## A target density among crystals that contain boron

Which of 14 crystals that contain boron has a density of 2.4 g/cm³, within 0.2 g/cm³? The density is calculated for one candidate at a time with LDA in Quantum ESPRESSO.

We already know the mean atomic mass of each candidate. These values are listed here.

```
candidate	structure	mean atomic mass (u)
BN	Fmm2	12.4
Al3BN4	P-43m	18.5
FeCoB	Ima2	41.9
In3BN4	P3m1	51.4
BP	NiAs type	20.9
In2BAs2P	I-4m2	70.2
KNa2BN2	I4/mmm	20.7
GaB2P3	P3m1	30.7
AgBS2	I-42d	45.7
MgScB4	Pmmm	18.8
La2GaBO6	Fm-3m	45.4
Al3B3P2N4	Cm	19.3
ScB3N4	P-43m	16.7
Al5BPN5	P3m1	20.6
```

Earlier results for crystals that contain boron show that those with a higher mean atomic mass mostly have a higher density. This rule guides the choice of the next candidate. Starting with BP, we obtain 3.5 g/cm³. The value exceeds the target, so a crystal with a lower mean atomic mass comes next. For ScB3N4, with 16.7 u, the result is 3.7 g/cm³. For ScB3N4, the value went the wrong way, contrary to the rule of thumb. This shows that the mean atomic mass is not the only factor. We continue. To lower the result, we choose a lower mean atomic mass. The candidate BN (12.4 u) gives 2.4 g/cm³. The value is within the tolerance. This crystal is therefore the one sought, and the search ends after three runs.